## Finding the biaxial strain in the (0001) plane that gives Ga2AsN (P3m1) a chosen mean nearest-neighbour distance

For Ga2AsN (P3m1), the question is which biaxial strain in the (0001) plane brings the mean nearest-neighbour distance to 2.083 Å within 0.002 Å. Calculations with PBEsol in VASP were used to find out. Because the available runs cover just -2.4, -1.2, 0, +1.2 and +2.4 %, the question can only be answered to the resolution of these settings.

The first run, at 0 %, gives 2.090 Å. It is known that stretching a crystal usually moves its atoms apart. As the result up to this point was too high, this pointed towards -2.4 %, which gave 2.075 Å. A linear estimate based on the last two runs gives about -1.1 %. The nearest available setting is -1.2 %, and there the result is 2.083 Å. As this falls within the tolerance, no further runs were needed.

All the calculations mentioned so far are collected in the table below, in chronological order.

| strain (%) | mean nearest-neighbour distance (Å) |
|---|---|
| 0 | 2.090 |
| -2.4 | 2.075 |
| -1.2 | 2.083 |